The task is to find the share of P replaced by As that gives Al2In2SbP3 (Amm2) a maximum zone-centre vibration frequency of 360 cm⁻¹ within 4 cm⁻¹. Each run is an r2SCAN calculation in VASP 6.6.1. We can run the calculations at 0, 33.3, 66.7 and 100 % and at no other setting.

Starting at 33.3 %, the result is 403 cm⁻¹. That is too high, and one run does not show which way to go, so the second run is at 100 %. It gives 344 cm⁻¹. A straight line through the last two runs reaches the target at about 82 %. The nearest available setting is 66.7 %, which gives 359 cm⁻¹. That result is within the tolerance of the target, which ends the search.